## Finding the pressure that gives YAlIn2N4 (I4/mmm) the wanted lattice parameter c

The question is at which pressure the lattice parameter c of YAlIn2N4 (I4/mmm) reaches 8.886 Å, within 0.008 Å. I answered it with PBE calculations in the unnamed plane-wave code. Only 0, 2, 4 and 8 GPa are available as settings for the runs, so intermediate values can't be checked directly.

At 0 GPa, the first calculation comes out at 8.946 Å.

As the value is too high and pressure usually shortens the lattice parameters, the search shifts to 2 GPa. That run gave 8.925 Å.

A straight line through the last two runs hits the target at about 5.7 GPa. The nearest setting available is 4 GPa, which gives 8.905 Å.

That moved the right way but not far enough, so the next run is further on, at 8 GPa. It gives 8.865 Å.

The target of 8.886 Å falls between the results for 4 GPa and 8 GPa, two neighbouring settings, yet neither one is close enough. 4 GPa comes nearest at 8.905 Å. Interpolating linearly between them puts the target at roughly 5.9 GPa.